**Screening crystals of space group C2/m by band gap**

Among 9 crystals of space group C2/m, we search for one whose band gap is 0.457 eV within 0.040 eV. The candidates are calculated one by one with HSE06, using VASP. Structural relaxation was done beforehand with r2SCAN+D3(BJ).

We start from the known mean atomic mass of each candidate, listed here.

```
candidate  mean atomic mass (u)
Bi6Te7Se2                   154
Sb6Te7Se2                   119
ZrHf3Se8                    105
HfSnSeS3                     79
HfTeS                       113
As2Te3                      107
As2Se3                       77
As2S3                        49
Pt3SnS8                      80
```

In crystals of space group C2/m, as earlier results show, the band gap mostly decreases as the mean atomic mass becomes higher. This served as our guide in the search.

The search begins with As2Te3. Its band gap is 0.712 eV.

To bring the value down, we take Sb6Te7Se2, which has a higher mean atomic mass (119 u). This gives 0.441 eV.

That matches the target of 0.457 eV, and the search stops after two runs.